For Al3InN4 (Pm), the biaxial strain in the (001) plane that gives a density of 4.41 g/cm³, within 0.01 g/cm³, is sought with PBE calculations in VASP 6.6.1. Only the settings 0, +1.5, +3 and +4.5 % are available for runs.

The search starts at +1.5 % and gets 4.32 g/cm³.

The value so far is too low. Since stretching a crystal usually lowers its density, the next run uses 0 %, which gives 4.41 g/cm³.

That meets the target of 4.41 g/cm³ within tolerance. The search stops here, after two runs.